## Biaxial strain in the (110) plane as a handle on the minimum direct gap of AlN (zinc blende)

What we want is the biaxial strain in the (110) plane at which AlN (zinc blende) has a minimum direct gap of 4.090 eV, give or take 0.020 eV. To find it, we run PBE calculations in VASP. Our options for the calculation are -1.6, -0.8, 0, +0.8 and +1.6 %. Any answer has to be one of these.

First we try 0 %, which gives 3.997 eV. The result is too low. To find out which way to go, we need a second point, taken at +0.8 %, and it comes out at 3.831 eV.

Put a straight line through the last two results and it crosses the target around -0.45 %. The closest setting on offer is -0.8 %, which gives 4.057 eV. Right direction, but not far enough yet. Next is -1.6 %, further along, with 4.104 eV. That is within the tolerance, so we stop.